The search seeks, among 12 crystals of space group Imma, one with a formation energy of -1.1797 eV/atom to within 0.0400 eV/atom, calculating each candidate in turn with r2SCAN in GPAW.

Known values of mean atomic mass for the candidates are as follows.

| candidate | mean atomic mass (u) |
|---|---|
| TiCrCuS4 | 41.66 |
| ZrTaW | 152.00 |
| ZrSnSe4 | 87.64 |
| HfSnSe4 | 102.18 |
| PdPt | 150.75 |
| RuW | 142.45 |
| LaGa2 | 92.79 |
| ZrWMo | 123.67 |
| AlCoGe | 52.85 |
| ZrSnS4 | 56.36 |
| AlCuPt | 95.20 |
| TiSnSe4 | 80.41 |

The choice is guided by earlier results for crystals of space group Imma, in which the formation energy is mostly higher where the mean atomic mass is higher.

TiSnSe4 is taken first and gives -0.8052 eV/atom. The value is too high. ZrSnS4 is calculated next, because its mean atomic mass of 56.36 u is lower. The result is -1.1119 eV/atom. A straight line through the last two results puts the target at a mean atomic mass of about 51.04 u. Of those left, AlCoGe comes nearest (52.85 u) and gives -0.1805 eV/atom. The result for AlCoGe moved away from the target, against the rule of thumb, so mean atomic mass is not the only factor. To lower the result, TiCrCuS4, with a lower mean atomic mass of 41.66 u, is calculated next: -1.1774 eV/atom. This crystal is therefore the one sought, and the search ends.